Here the question is which crystal among 13 crystals that contain silver reaches a minimum direct gap of 1.268 eV, within 0.070 eV. We calculate the minimum direct gap candidate by candidate with r2SCAN in VASP 6.6.1. Before these calculations, all structures were relaxed with a different method, PBEsol. For each candidate we already know the mean atomic mass, as listed below.

```
candidate               mean atomic mass (u)
CsAgPb2Br6 (P4/mmm)                   113.46
AlAgS2 (I-42d)                         49.74
AgBiF4 (Cmmm)                          65.47
Cu2Ag3Cl5 (C2/m)                       62.80
NbAgSO2 (Ima2)                         52.97
Ag6TeO6 (R-3)                          66.99
LiAl4Ag3O8 (C2)                        35.40
Cs2TiAg2Se4 (P4_2/mcm)                 93.92
Al3Cu2AgO6 (C2/m)                      34.33
CoAgO2 (R-3m)                          49.70
Ba2AgSb (Heusler)                     126.07
Ag3SbO3 (I-43m)                        70.48
Li2AgCl3 (Immm)                        38.02
```

Among crystals that contain silver, earlier results show that the minimum direct gap is mostly smaller when the mean atomic mass is higher, which gives us a sensible order in which to test the candidates.

The first candidate is Cu2Ag3Cl5, and the calculation gives 1.039 eV.

Too low. A crystal with a lower mean atomic mass should bring us closer, so we try NbAgSO2 with 52.97 u, which gives 1.307 eV.

This is the crystal we wanted, found after two runs.